### Searching among films that contain vanadium for a chosen density of states near the Fermi level

Among 12 films that contain vanadium, is there one whose density of states near the Fermi level comes to 1.0 states/eV per atom, within 0.1 states/eV per atom? The density of states near the Fermi level of each candidate is worked out in turn, using PBE in the unnamed code.

Here are the candidates alongside their mean nearest-neighbour distance, as found in earlier calculations.

| candidate | crystal structure | film | mean nearest-neighbour distance (Å) |
|---|---|---|---|
| VSiGe(110) | F222 | 6.1 Å | 2.45 |
| TiVSi2Ge2(110) | F222 | 4.2 Å | 2.53 |
| HfVSi4(010) | Amm2 | 7.1 Å | 2.48 |
| Nb2V2CN3(010) | Cm | 6.1 Å | 1.97 |
| VSn2(010) | Fddd | 4.7 Å | 2.59 |
| V2Ni5Mo3Si5(110) | – | 10 Å, V at the surface | 2.37 |
| VSi2(0001) | P6_422 | 10.6 Å | 2.48 |
| VWMoSi6(100) | Fmm2 | 9.1 Å | 2.54 |
| Zr2TiVSi4(100) | – | 8 Å, V at the surface | 2.50 |
| HfVN2(001) | Pmmn | 10.2 Å | 2.13 |
| Ta3V2N5(11-20) | – | 7 Å, V at the surface | 2.10 |
| VO2(100) | P4_2/mnm | 6.9 Å | 1.84 |

Previous results for films that contain vanadium suggest a useful rule: where the mean nearest-neighbour distance is larger, the density of states near the Fermi level is mostly higher too. The search makes use of this.

We start with VO2(100), which gives 0.4 states/eV per atom.

Since the value is below the target, a crystal with a larger mean nearest-neighbour distance comes next. VSiGe(110), whose mean nearest-neighbour distance is 2.45 Å, yields 0.6 states/eV per atom.

That is too low, so the next candidate should have a larger mean nearest-neighbour distance: VSn2(010), with 2.59 Å. It gives 1.0 states/eV per atom.

With that result, the search has found its crystal, after three runs.